Crystals that contain magnesium screened by minimum direct gap

Which of 10 crystals that contain magnesium has a minimum direct gap of 1.89 eV, within 0.10 eV? We calculate the minimum direct gap with PBEsol in GPAW, one candidate at a time.

The mean atomic mass is already known for every candidate. Here it is:

| candidate | structure | mean atomic mass (u) |
|---|---|---|
| MgTiO3 | R3m | 24 |
| Mg2Zn3CdO6 | P3m1 | 38 |
| MgBeCd2Se4 | Pmm2 | 72 |
| MgGePN | P3m1 | 35 |
| MgCd3Se2S2 | Amm2 | 73 |
| MgTi2ZnO6 | Cm | 28 |
| MgCd3Te2Se2 | Pm | 97 |
| Mg2SbBr | P-6m2 | 63 |
| CaMg3H8 | Immm | 10 |
| Mg3CdSe4 | Amm2 | 63 |

We can lean on earlier results for crystals that contain magnesium. In those, crystals with a higher mean atomic mass mostly had a smaller minimum direct gap. The choice follows this trend.

First candidate: Mg2Zn3CdO6. Its minimum direct gap is 0.40 eV. The result is too low. We move to a lower mean atomic mass and take CaMg3H8 (10 u). It gives 3.17 eV. A linear estimate through the last two points gives a mean atomic mass of about 23 u. Among the remaining crystals, MgTiO3 is nearest (24 u). We get 3.22 eV. For MgTiO3, the value went the wrong way. The rule of thumb did not hold here. The mean atomic mass is only part of the story, so we continue. We are above the target. So we look for a higher mean atomic mass. MgGePN, at 35 u, gives 1.85 eV. This is the crystal we were looking for.